The question is at which biaxial strain in the (0001) plane the volume per atom of La2SnPbO6 (R-3) reaches 16.43 Å³, within 0.03 Å³. Calculations with MACE-MPA-0+D3(BJ) in MACE provide the answer. Only the settings -1, 0, +1 and +2 % can be examined, as the runs are restricted to these values.

A first run at 0 % produces 16.22 Å³.
It is known that stretching a crystal usually gives it more volume. As the result so far was too low, the search continued with +2 %, yielding 16.63 Å³.
According to a linear estimate from the last two runs, the target lies near +1.0 %. At +1 %, the nearest setting available, the calculation yields 16.41 Å³.
That result falls within the tolerance, which brought the search to an end.